The question for Hf6CN5 (P-3m1) is this: at which strain along [1-100] under uniaxial stress does its volume per atom come to 11.79 Å³, within 0.01 Å³? Calculations with PET-OMat-S in UPET will tell us. In answering this, we are restricted to the settings at which a run can be made, namely -1, -0.5, 0, +0.5 and +1 %.

We begin at +1 %, where the calculation yields 11.87 Å³. We know that stretching a crystal usually gives it more volume. With the current value too high, this points us toward +0.5 %, and the run there gives 11.84 Å³. Fitting a straight line to the last two points, we expect the target at about -0.33 %, so the next run is at -0.5 %, the nearest available setting. It yields 11.79 Å³. This meets the target of 11.79 Å³ within the tolerance, which brings the search to an end.

For reference, the runs discussed above are gathered in the following table in the order in which they were made.

| strain (%) | volume per atom (Å³) |
|---|---|
| 1 | 11.87 |
| 0.5 | 11.84 |
| -0.5 | 11.79 |